# A search among crystals of space group P3m1 that contain sulfur for a prescribed bulk modulus

Sequential SevenNet-l3i5+D3(BJ) calculations in SevenNet are used to identify, among 12 crystals of space group P3m1 that contain sulfur, a crystal with a bulk modulus of 31 GPa within 1 GPa.

Earlier calculations give the volume per atom of each candidate:

```
candidate     volume per atom (Å³)
Mo4SeS7                     17.692
Sn4SeS7                     23.367
CdHgS2                      25.720
Al4Se3S                     24.151
Ga4Se3S                     23.856
In4Se3S                     28.979
Hf4SeS7                     22.017
ZnHgS2                      22.607
Be3Cd3Se5S                  21.751
HfSn3Se6S2                  24.883
Sn3SeS5                     23.173
ZrHfSn2Se2S6                22.946
```

Candidates are ordered using a trend found earlier for crystals of space group P3m1 that contain sulfur, in which a larger volume per atom mostly goes with a lower bulk modulus.

The first calculation, for ZnHgS2, yields 63 GPa. This is above the target, so the next candidate has a larger volume per atom: In4Se3S, with a volume per atom of 28.979 Å³. It gives 30 GPa. This is the crystal that was sought, and the search ends.